Which of 10 crystals of space group C2/m has a maximum zone-centre phonon frequency without LO shift of 542.13 cm⁻¹, to within 20.00 cm⁻¹? To answer this, the maximum zone-centre phonon frequency without LO shift is calculated candidate by candidate with MACE-MPA-0, using MACE 0.3.16. The table below gives, for each candidate, the mean nearest-neighbour distance obtained in earlier calculations.

| candidate | mean nearest-neighbour distance (Å) |
|---|---|
| NbMo7 | 2.7390 |
| YSc2In2N5 | 2.2863 |
| Zn2BeHg2O5 | 1.9263 |
| CoNi2Pd | 2.5185 |
| Y4PIO4 | 2.3918 |
| Mg2GeSn2O8 | 1.9826 |
| CoCu2 | 2.4523 |
| Mg6ZnGeSe8 | 2.7446 |
| MnCo2Ni3 | 2.4656 |
| Ta2Nb3As5 | 2.5873 |

The choice of candidate follows a trend seen in earlier results for crystals of space group C2/m: where the mean nearest-neighbour distance is larger, the maximum zone-centre phonon frequency without LO shift is mostly lower. The search starts with Ta2Nb3As5, whose maximum zone-centre phonon frequency without LO shift is calculated to be 236.74 cm⁻¹. This is too low, so the next candidate should have a smaller mean nearest-neighbour distance. We choose Y4PIO4, whose mean nearest-neighbour distance is 2.3918 Å, and obtain 530.91 cm⁻¹. This lies within the tolerance around the target of 542.13 cm⁻¹, so this crystal is the one sought, found after two runs.